The question here is at which pressure the volume per atom of Hf3TiO8 (Pmmm) reaches 10.35 Å³, within 0.01 Å³. I answer it with calculations using rev-vdW-DF2 in CP2K 2026.2. Runs are possible only at the following settings: 0, 1.5, 3 and 4.5 GPa.

The run at 4.5 GPa comes out at 10.18 Å³. So far the result is too low. It is known that pressure lowers the volume per atom. That points to 1.5 GPa as the next setting, and it gives 10.29 Å³. Linearly, the last two runs point to about -0.1 GPa. The run at 0 GPa, as close as the settings allow, gives 10.35 Å³. The run at 0 GPa, with 10.35 Å³, meets the target. Three runs were needed.